Calculations with MACE-MPA-0, run in MACE, are used to find the pressure that gives ZrHfN (Cmmm) a lattice parameter c of 3.20 Å within 0.01 Å. The available settings are limited to 0, 4, 8 and 16 GPa, and no runs can be made at other values.

At 0 GPa, the first calculation yields 3.27 Å.

The value obtained is too high. Physically, pressure usually shortens the lattice parameters. The search accordingly proceeds to 4 GPa, with a result of 3.25 Å.

The last two runs, joined by a straight line, point to about 14.0 GPa. At 16 GPa, the nearest setting available, the result is 3.20 Å.

The target is 3.20 Å, and this result falls within the tolerance. The search ends after three runs.